### Screening crystals that contain phosphorus for a given band gap

Among 11 crystals that contain phosphorus, we look for a band gap of 0.24 eV within 0.06 eV, calculating one candidate after another with RPBE in GPAW. Before these calculations, all structures were relaxed with a different method, PBE. The known mean atomic mass of all candidates is listed in the following table.

\begin{tabular}{lr}
\hline
candidate & mean atomic mass (u) \\
\hline
Na2AuP (Cmcm) & 68.5 \\
AlBP2 (R3m) & 24.9 \\
P2TeO8 (Pnnm) & 28.9 \\
In2SbP (P-4m2) & 95.6 \\
Ba2PbP2 (P-4m2) & 108.8 \\
K4P3Br3 (Cm) & 48.9 \\
Ga4In2Sb3As2P (Pm) & 87.9 \\
GaInAsP (R3m) & 72.6 \\
Ca2PbP2 (P-4m2) & 69.9 \\
AlGaInP3 (Cm) & 50.7 \\
AlInAsP (Pmm2) & 61.9 \\
\hline
\end{tabular}

The choice is guided by earlier results for crystals that contain phosphorus: where the mean atomic mass is higher, the band gap is mostly smaller.

1. The first candidate is Na2AuP, and its band gap comes out as 0.42 eV.
2. This is too high, so the next candidate has a higher mean atomic mass: GaInAsP, with 72.6 u. It gives 0.29 eV.

This crystal falls within the tolerance and is therefore the match. The search took two runs.